Finding the pressure at which BeSe (zinc blende) reached a chosen linear thermal expansion coefficient at 300 K

Our goal was a linear thermal expansion coefficient at 300 K of 4.2 ×10⁻⁶/K, within 0.2 ×10⁻⁶/K, for BeSe (zinc blende). The question was which pressure gave this, and we found out by calculation with PBEsol in Quantum ESPRESSO. We restricted ourselves to 0, 4, 8 and 12 GPa, because no calculations could be carried out at any other setting.

The first run, at 0 GPa, gave 6.7 ×10⁻⁶/K.

We had started at one end of the range, and the result there was already too high. Because no setting lay further out on that side, the search could only continue in the other direction. The next run used 8 GPa and returned 4.3 ×10⁻⁶/K.

This was within the tolerance, so the search stopped here.